Problem: find a crystal among 8 crystals of space group Fm-3m with a longitudinal speed of sound of 3.111 km/s, within 0.100 km/s. Method: calculate the longitudinal speed of sound with RPBE in SIESTA 5.4.2, candidate by candidate. The table below lists the volume per atom of every candidate, taken from earlier calculations.

```json
[
  {"candidate": "Cs2LaAgCl6", "volume per atom (Å³)": 35.7},
  {"candidate": "Cs2NaLaCl6", "volume per atom (Å³)": 36.3},
  {"candidate": "HfNbCl6", "volume per atom (Å³)": 30.3},
  {"candidate": "Cs2LiLaCl6", "volume per atom (Å³)": 33.5},
  {"candidate": "Ba2TaAlO6", "volume per atom (Å³)": 13.3},
  {"candidate": "Rb2CdHgF6", "volume per atom (Å³)": 19.5},
  {"candidate": "Ba2NbAlO6", "volume per atom (Å³)": 13.3},
  {"candidate": "TiNbCl6", "volume per atom (Å³)": 28.7}
]
```

Among crystals of space group Fm-3m, a larger volume per atom mostly goes with a lower longitudinal speed of sound, according to earlier results. We use this to choose the next candidate.

The search starts with Ba2TaAlO6, which gives 6.146 km/s. Too high. A larger volume per atom should help, so the next candidate is Cs2LiLaCl6, with a volume per atom of 33.5 Å³. It gives 3.100 km/s. This crystal meets the target of 3.111 km/s within the tolerance, so it is the one we wanted.